We wish to determine the biaxial strain in the (001) plane for which TiSi2O6 (C222) has an in-plane stress of -1.0 GPa, allowing a tolerance of 0.2 GPa. Each trial is a calculation with PBE, carried out in VASP 6.6.1. The admissible settings for a run are -2, -1, +1 and +2 %. No other values can be treated.

At +2 %, the initial run gives 2.2 GPa. Because more stretching needs more tensile stress, a result that is too high tells us on which side of the current setting to look. The next run uses +1 % and yields 1.1 GPa.

Drawing a straight line through the two most recent points, we expect the target at roughly -0.9 %. The closest setting we can use is -1 %. It gives -1.1 GPa. The result is within the tolerance, so the target of -1.0 GPa is met and no further runs are needed.